**Finding the shear strain between [0001] and [1-100] that gives BN (P6_3/mmc) a set minimum direct gap**

We want the shear strain between [0001] and [1-100] at which the minimum direct gap of BN (P6_3/mmc) reaches 6.757 eV, within 0.009 eV. DD-PBE0 calculations in VASP 6.6.1 answer this. We take the structures as relaxed with r2SCAN+rVV10. The runs exist for 0, +1.5, +3 and +4.5 %, and for no other settings.

Run one uses 0 % and yields 6.852 eV. The first run used a setting at one end of the range and gave a value that is too high. Only settings on one side remain. The next run therefore uses +1.5 %, which gives 6.836 eV. One step more in the same direction: +4.5 %. The result is 6.674 eV. The last two runs give a linear estimate of about +3.0 %. We choose +3 %, the closest setting, and find 6.757 eV. This is close enough. We end the search here.

The table lists every run above in the order it was made.

```
strain (%)  minimum direct gap (eV)
0                             6.852
1.5                           6.836
4.5                           6.674
3                             6.757
```